This section describes a search among 11 crystals that contain phosphorus for one whose band gap equals 0.86 eV, within 0.05 eV. Each candidate is calculated individually with optB88-vdW in VASP 6.6.1. Prior to these calculations, all structures were relaxed with r2SCAN.

Each candidate is listed below together with its mean atomic mass, which is already known.

\begin{tabular}{lrr}
\hline
candidate & structure & mean atomic mass (u) \\
\hline
TaNb3As2P2 & Pmm2 & 83.93 \\
Al2PN & Cm & 24.74 \\
CuAg2PS4 & I-4 & 54.81 \\
CaCuP & P6\_3/mmc & 44.87 \\
In6Sb3As2P & Cm & 102.92 \\
Ag6AsPS6 & R3 & 67.53 \\
Al2In2AsP3 & R3m & 56.43 \\
GaIn2AsP2 & Cm & 72.71 \\
Al5As3P2 & R3m & 42.16 \\
In5As3P2 & Imm2 & 86.08 \\
Al2InSb2P & P3m1 & 73.88 \\
\hline
\end{tabular}

The selection of candidates is guided by earlier results for crystals that contain phosphorus, in which a higher mean atomic mass mostly goes with a smaller band gap. Starting with Al5As3P2, the result obtained is 1.47 eV. As the result is too high, a candidate with a higher mean atomic mass is taken next. For Ag6AsPS6 (67.53 u), the calculation gives 1.19 eV. From the last two results, a linear estimate indicates a mean atomic mass of approximately 97.43 u. The next candidate is therefore In6Sb3As2P (102.92 u), with the result 0.00 eV. A straight line through the last two results places the target at a mean atomic mass of about 77.34 u. Of the remaining candidates, Al2InSb2P comes closest, at 73.88 u, and gives 0.00 eV. Being below the target, this result points to a crystal with a lower mean atomic mass. GaIn2AsP2, whose mean atomic mass is 72.71 u, gives 0.26 eV. After five runs, the workflow stops with no result in the required range. The selection rule, applied to the values computed so far, indicates a mean atomic mass between 67.53 u and 72.71 u for the wanted crystal. None of the candidates not yet computed lies in this range. The value closest to it is 1.19 eV, obtained for Ag6AsPS6.